The target is a density of 8.395 g/cm³ for NbMoN2 (P-3m1), with a tolerance of 0.030 g/cm³. The setting varied is biaxial strain in the (0001) plane. Each run is an r2SCAN calculation in VASP. Calculations can be run at -2, -1, 0, +1 and +2 % and at no other settings.

Starting at 0 % gives a value of 8.659 g/cm³. A value that is too high calls for a change of setting. It is known that stretching a crystal usually lowers its density. This points to +2 %. With +2 %, the value is 8.406 g/cm³. This lies close enough to the target of 8.395 g/cm³. The search stops after two runs.